The target is a volume per atom of 20.50 Å³ for ZnPbS2 (R-3m), within 0.10 Å³. The corresponding pressure is located by a sequence of PBE calculations in VASP. Within the present scheme, calculations are possible exclusively at 0, 2, 4 and 6 GPa.

A first calculation at 0 GPa gives 21.44 Å³. The current value is too high. It is known that pressure lowers the volume per atom. The search therefore moves to 4 GPa, which yields 20.32 Å³. The target lies between the results at 0 GPa and 4 GPa, so the next run is at 2 GPa, between the two. It gives 20.84 Å³. The target, 20.50 Å³, lies between the results for 2 GPa and 4 GPa, which are neighbouring settings, but neither result is within the tolerance. The closest is 4 GPa, with 20.32 Å³. A linear interpolation between the two results reaches the target at about 3.3 GPa.